On the choice of volume per atom that gives LiF (zinc blende) a desired band gap

For LiF (zinc blende), the aim is to find the volume per atom at which the band gap comes to 8.67 eV within 0.02 eV. Calculations with r2SCAN, carried out in the unnamed plane-wave code, settle the matter. The calculations, however, can be carried out only at the settings 9.864, 10.16, 10.394 and 10.456 Å³, and the answer must therefore be sought among these values.

A first calculation at 10.16 Å³ yields 8.49 eV.

This is too low, and since a single run does not show which way to go, a second run is made at 9.864 Å³. It gives 8.66 eV.

With this value inside the tolerance, the search comes to an end.